### Which biaxial strain in the (001) plane gives Cu2GeSe3 (Imm2) the wanted mean nearest-neighbour distance

To find the biaxial strain in the (001) plane at which the mean nearest-neighbour distance of Cu2GeSe3 (Imm2) is 2.3921 Å, within 0.0005 Å, I ran a series of calculations with r2SCAN in GPAW 26.7.0. Bear in mind that the calculations can be set up at -0.5, 0, +0.5 and +1 % and at no other settings.

I started at +1 % and got 2.3950 Å.

The value so far was too high, and since stretching a crystal usually moves its atoms apart, the next setting had to lie on the side that corrects this. I chose +0.5 %, which gave 2.3918 Å. Since this lies within the tolerance, the search was complete after two runs.